The question is at which strain along [0001] under uniaxial stress the minimum direct gap of ZnSe (wurtzite) reaches 1.37 eV, within 0.01 eV. I approached it with PW91 calculations in Elk 10.4.9. The geometries used here come from an earlier relaxation with PBEsol. Calculations can only be run at the following settings: -0.5, 0, +0.5 and +1 %.

At +0.5 %, the calculation gives 1.34 eV. That is too low, and a single run does not show which way to go, so the next run was at 0 %. It gave 1.37 eV. This meets the target within the tolerance. The search is complete after two runs.